Picking from crystals of four elements by minimum direct gap

Target minimum direct gap: 1.506 eV, within 0.080 eV. Candidates: 12 crystals of four elements. Calculated one by one, M06, VASP 6.6.1. Relaxation was done separately, with r2SCAN.

Known mean atomic mass for each candidate:

| candidate | structure | mean atomic mass (u) |
|---|---|---|
| InCuSeS | P-4 | 72.35 |
| K2Mg2SbP | P4mm | 46.59 |
| Zn2CdSeS2 | Cmc2_1 | 64.38 |
| CdHg2SeS2 | Cmc2_1 | 109.45 |
| Na2Mg2SbP | P4mm | 41.22 |
| Cs2Mg2SbP | P4mm | 77.86 |
| CuBSeS | P-4 | 46.35 |
| Mg2CdSeS2 | Cmc2_1 | 50.69 |
| Rb2Mg2SbP | P4mm | 62.05 |
| Al2GaAs2P | I-4m2 | 50.75 |
| Al2GaBiAs2 | I-4m2 | 80.42 |
| Al2GaSbAs2 | I-4m2 | 65.88 |

For crystals of four elements, a higher mean atomic mass mostly goes with a smaller minimum direct gap. That is from earlier results. We use it to pick the next candidate. First candidate: Mg2CdSeS2. Minimum direct gap: 4.105 eV. Over target, so higher mean atomic mass next. Candidate CdHg2SeS2, mean atomic mass 109.45 u. Result: 1.549 eV. CdHg2SeS2 meets the target with 1.549 eV. Done after two runs.